Calculations with r2SCAN in VASP are made, one candidate after another, to find which of 11 crystals that contain silicon reaches a band gap of 2.78 eV within 0.20 eV. Previous calculations have established the formation energy of all candidates. The values are collected in the table that follows.

| candidate | formation energy (eV/atom) |
|---|---|
| Lu2SiGeO7 (Cm) | -3.175 |
| HfTi2SiC4 (P3m1) | -0.344 |
| HfTi7Si7Ge (Pm) | -0.776 |
| Si6GeC5 (P31m) | -0.064 |
| Zr2HfSiO8 (Amm2) | -3.368 |
| Si3Sn (R3m) | 0.143 |
| La4ZrSi2O12 (R-3) | -3.524 |
| SiSn3O8 (P-4m2) | -1.744 |
| Zr2HfNbSi4 (Pm) | -0.847 |
| Si3Ge (Pmc2_1) | 0.022 |
| SnGeSiC (Pmm2) | 0.445 |

For crystals that contain silicon, previous results indicate that the band gap is mostly smaller where the formation energy is higher. The choice of the next candidate is based on this trend. The first calculation concerns Zr2HfNbSi4, and the result is 0.00 eV. As the result falls short of the target, the next candidate should have a lower formation energy. Lu2SiGeO7, with -3.175 eV/atom, gives 4.88 eV. Drawing a straight line through the last two points, one expects the target at a formation energy of roughly -2.173 eV/atom. SiSn3O8, with -1.744 eV/atom, lies nearest to this and yields 2.87 eV. This value agrees with the target of 2.78 eV within the tolerance, so this crystal is the one sought.